### Matching a set Debye temperature within elemental crystals

For 14 elemental crystals, the question is which one has a Debye temperature of 606.6 K, give or take 70.0 K. The Debye temperature of each candidate is calculated in turn with MACE-MPA-0 in MACE.

From earlier calculations, the candidates have the following values of the mean nearest-neighbour distance.

| candidate | mean nearest-neighbour distance (Å) |
|---|---|
| Ag (fcc) | 2.94 |
| Y (fcc) | 3.58 |
| Au (fcc) | 2.95 |
| C (Ia-3) | 1.46 |
| Fe (bcc) | 2.49 |
| Ge (R-3) | 2.50 |
| Ru (hcp) | 2.67 |
| C (P4_32_12) | 1.55 |
| Pd (fcc) | 2.80 |
| Rh (fcc) | 2.71 |
| Hf (fcc) | 3.16 |
| Mg (hcp) | 3.18 |
| Si (Ia-3) | 2.33 |
| Al (fcc) | 2.86 |

Among elemental crystals, a larger mean nearest-neighbour distance has mostly gone with a lower Debye temperature in earlier results, and the search uses this as a guide.

1. The first candidate is Pd, and its Debye temperature comes out as 270.6 K.
2. Since the value is below the target, a candidate with a smaller mean nearest-neighbour distance is chosen: Ge, at 2.50 Å. Its result is 282.7 K.
3. With the result too low, Si follows, having a smaller mean nearest-neighbour distance of 2.33 Å. It gives 553.0 K.

The search ends here, since this crystal meets the target of 606.6 K.